Finding a specified density of states near the Fermi level among crystals of space group Cm that contain carbon

Which of 9 crystals of space group Cm that contain carbon has a density of states near the Fermi level of 0.064 states/eV per atom, within 0.009 states/eV per atom? We answer this by calculating one candidate at a time with PBEsol in the unnamed plane-wave code.

The table below lists the volume per atom of each candidate, known from earlier calculations.

```
candidate   volume per atom (Å³)
HfTa2Nb2C5                 11.19
Si5C3                      13.39
Si6SnC3                    13.67
Si3C2                      11.92
Si7C                       17.18
Si3GeC                     16.14
Ta5NbC3                    13.65
Si3GeC4                    10.72
NbW2CN2                    10.31
```

To guide the choice, we rely on a trend seen in earlier results for crystals of space group Cm that contain carbon: where the volume per atom is larger, the density of states near the Fermi level is mostly lower. For Si6SnC3, the first candidate, the density of states near the Fermi level is 0.214 states/eV per atom. We are above the target and go to a larger volume per atom: the calculation for Si7C, with a volume per atom of 17.18 Å³, yields 0.070 states/eV per atom. Hence this crystal is the one we set out to find, and the search ends.